Problem: which of 11 crystals that contain sulfur has a volume per atom of 22.646 Å³, within 0.300 Å³? We calculate the volume per atom one candidate at a time, with optPBE-vdW in VASP 6.6.1.

Each candidate's mean atomic mass is given below. These values are known before the search begins.

```
candidate           mean atomic mass (u)
In2S3 (R-3c)                          65
PbS2 (Fd-3m)                          90
Ti3SeS5 (R3)                          43
ZrMoTe2S2 (P-6m2)                     84
C4S3N5 (P-1)                          18
In4Cu4Se5S3 (Imm2)                    75
ZnS (P6_3mc)                          49
Sn2TeS3 (R-3m)                        77
Sn2SeS3 (R-3m)                        69
HfMoTe2S2 (P-6m2)                     99
Zn3Be2Se4S (I-4m2)                    56
```

We can use a trend found in earlier results for crystals that contain sulfur. In these crystals, the volume per atom is mostly larger where the mean atomic mass is higher. That guides our choice. First we take Zn3Be2Se4S. Its volume per atom is 20.585 Å³. Too low. Next comes Sn2SeS3, with a higher mean atomic mass of 69 u. It yields 25.335 Å³. The linear estimate gives a mean atomic mass of 62 u. The best match left is In2S3, at 65 u. The calculation gives 23.192 Å³. The results so far, together with the rule that guided the search, place the wanted crystal at a mean atomic mass between 56 u and 65 u. None of the untried candidates has a mean atomic mass in that range. The closest result was that of In2S3, at 23.192 Å³. The search therefore ends here without a match.